At what biaxial strain in the (001) plane does the density of AlGaInN3 (Imm2) come to 5.432 g/cm³, give or take 0.008 g/cm³? This search answers the question with PET-OMat-S calculations run in UPET 0.3.1. Runs are available at 0, +1.2, +2.4 and +3.6 % and at no other settings.

A first calculation at 0 % returns 5.540 g/cm³.

The value obtained so far is too high. Since stretching a crystal usually lowers its density, the next run uses +1.2 %, which gives 5.482 g/cm³.

From the last two results, a linear estimate places the target at roughly +2.2 %. The run at +2.4 %, the nearest available setting, yields 5.435 g/cm³.

That is within the tolerance, and the search stops here, after three runs in total.